We sought the pressure at which the lattice parameter c of Ga3B2SbAs3N3 (P31m) reaches 5.66 Å, within 0.01 Å. The lattice parameter c was calculated with PET-OMat-S in UPET. Only 0, 1.5, 3 and 4.5 GPa are available as settings for the runs.

The first run, at 0 GPa, gives 5.72 Å. The current result is too high. Because pressure usually shortens the lattice parameters, the search moved to 1.5 GPa, which gave 5.69 Å.

A straight line through the last two runs reaches the target at about 3.0 GPa. The nearest available setting is 3 GPa, which gives 5.66 Å. The search stops here, since the result matches 5.66 Å within the tolerance.